Calculations with rSCAN in GPAW are used to find out at which pressure the band gap of Zn3SeS2 (P3m1) equals 2.46 eV, to within 0.02 eV. Before these calculations, the structures had been relaxed with a different method, PBEsol. Only the settings 0, 1.5, 3 and 6 GPa can be computed.

The search starts at 0 GPa, where the result is 2.15 eV. Because the first run was made at an extreme setting and came out too low, every remaining choice lies on one side of it. The workflow therefore moves to 1.5 GPa, and this run returns 2.24 eV. The last two results define a straight line that reaches the target at about 5.2 GPa. Since the closest setting available is 6 GPa, the next run uses it and gives 2.45 eV. This result is within the tolerance, so the search ends here.